## Searching among crystals that contain thallium for a crystal with a chosen density

This workflow searches 8 crystals that contain thallium for one whose density equals 7.312 g/cm³ to within 0.200 g/cm³, calculating candidates one after another with PBEsol in GPAW.

The table below gives the mean atomic mass of each candidate, which is available before the search begins.

| candidate | mean atomic mass (u) |
|---|---|
| VTl3S4 (I-43m) | 99 |
| TlAg2PS4 (I-42m) | 72 |
| Ga2Tl2TeSe2S (Fmm2) | 108 |
| VTl3Se4 (I-43m) | 122 |
| CsTiTlF6 (P3m1) | 55 |
| Tl2Pt4P3I3 (P3m1) | 139 |
| TlBi (CsCl type) | 207 |
| TlBiS2 (P-6m2) | 119 |

Earlier results for crystals that contain thallium indicate that a higher mean atomic mass mostly goes with a higher density, and the workflow uses this to choose among the candidates. Beginning with TlBiS2, the workflow obtains a density of 6.764 g/cm³. The result falls short of the target, so the search moves to VTl3Se4, whose mean atomic mass of 122 u is higher. It gives 7.289 g/cm³. The result matches the target of 7.312 g/cm³ within the tolerance, so the search stops with this crystal.